# Finding a crystal with a chosen density among crystals of space group P2/m that contain sulfur

Here we ask which of 11 crystals of space group P2/m that contain sulfur comes within 0.080 g/cm³ of a density of 5.386 g/cm³. Calculations with PET-OMat-S in UPET are run for one candidate after another. For every candidate, the mean atomic mass is known in advance and listed below.

```
candidate  mean atomic mass (u)
NaCrTeS4                     47
NiCuSe2S2                    57
Cr2CuS4                      42
MnGaS2I                      63
Li2HfNiS4                    47
WMoSO9                       38
Mg4TeSeS2                    46
Sn3SeS2                      83
Ge3SeS2                      60
CaTi2S4                      38
NaCrMoS4                     43
```

Earlier results show that, for crystals of space group P2/m that contain sulfur, the density is mostly higher where the mean atomic mass is higher. This is the rule we use to pick candidates.

The search opens with NaCrMoS4, whose calculated density is 3.503 g/cm³. Too low. The next candidate should have a higher mean atomic mass, so we pick Sn3SeS2, with 83 u, and get 5.332 g/cm³. So this crystal is the one we were searching for, and we can stop here.